### Crystals that contain barium: selection by formation energy

Which of 11 crystals that contain barium has a formation energy of -3.518 eV/atom, within 0.100 eV/atom? To answer this, the formation energy is computed with LDA, using Quantum ESPRESSO, for one candidate at a time.

From earlier calculations, the mean nearest-neighbour distance is known for every candidate. The values are shown below.

\begin{tabular}{lrr}
\hline
candidate & structure & mean nearest-neighbour distance (Å) \\
\hline
Ba3CdF8 & Pm-3m & 2.440 \\
BaNaZrBiO6 & F-43m & 2.225 \\
BaPb3Se4 & Pm-3m & 3.083 \\
BaMg2SbAs & C2/m & 2.844 \\
Ba2NCl & R-3m & 2.866 \\
Ba2Cl3F & Pn-3m & 3.012 \\
BaTiS3 & cubic perovskite & 2.554 \\
BaSrNb2O6 & P4/mmm & 2.165 \\
Ba2SrCaTi4O12 & I4/mmm & 2.086 \\
BaFe2S4 & I4/m & 2.242 \\
Ba3PbSe4 & Pm-3m & 3.197 \\
\hline
\end{tabular}

Earlier results for crystals that contain barium show that those with a larger mean nearest-neighbour distance mostly have a higher formation energy. This guides the choice of candidates.

1. The first candidate is BaTiS3, whose formation energy comes out as -1.835 eV/atom.
2. The result lies above the target, so the search turns to Ba2SrCaTi4O12, whose mean nearest-neighbour distance of 2.086 Å is smaller. Its calculated value is -3.527 eV/atom.

This is close enough to the target of -3.518 eV/atom, and the search among the crystals ends here.